Calculations with PBEsol in the unnamed code were run for LiFeP (P4/nmm) to find the strain along [001] under uniaxial stress giving a density of 4.062 g/cm³, within 0.008 g/cm³. Runs were limited to -3, -1.5, 0, +1.5 and +3 %, and the answer was sought among these settings only.

Starting at -3 %, the calculation returned 4.098 g/cm³. So far the value had been too high. It is established that stretching a crystal usually lowers its density, so 0 % was chosen for the next run, and it gave 4.024 g/cm³. Drawing a straight line through the last two results gave about -1.5 % for the target. The run at -1.5 %, the nearest possible setting, gave 4.064 g/cm³. That result was close enough to 4.062 g/cm³, so the search stopped after three runs.